# Selecting by band gap among crystals that contain germanium

I sought, among 12 crystals that contain germanium, a crystal with a band gap of 2.11 eV within 0.20 eV. The band gap was computed with HSE06 in the unnamed plane-wave code, one candidate at a time. The geometries come from an earlier relaxation with PBE. The table below gives the mean atomic mass of every candidate, which was known before the search began.

| candidate | structure | mean atomic mass (u) |
|---|---|---|
| CdNi3Ge4Se8 | Pm | 76 |
| Zn3GeO4 | R3m | 42 |
| Zn4SiGeO8 | I-4 | 35 |
| Si4Ge5Sn | I-4m2 | 59 |
| Hf3Ge3N8 | Cc | 62 |
| ZnGeN2 | R3m | 42 |
| Si9Ge | I-4m2 | 33 |
| Mg4SiGeO8 | I-4 | 23 |
| SiGe2Sn | P3m1 | 73 |
| SiGeSn4C4 | I-4 | 62 |
| Ge3Sn3N8 | Cc | 49 |
| TiGe3O8 | Immm | 33 |

For crystals that contain germanium, previous results indicate that the band gap is mostly smaller when the mean atomic mass is higher. This tells me which candidate to take next.

A first calculation, for Mg4SiGeO8, gives 5.33 eV.

This is too high, so I turned to a crystal with a higher mean atomic mass: Si4Ge5Sn, whose mean atomic mass is 59 u. It gives 0.79 eV.

A straight line through the last two results puts the target at a mean atomic mass of about 49 u. Of the remaining candidates, Ge3Sn3N8 comes nearest, at 49 u, and it gives 2.23 eV.

The search is over: this is the crystal that meets the target of 2.11 eV.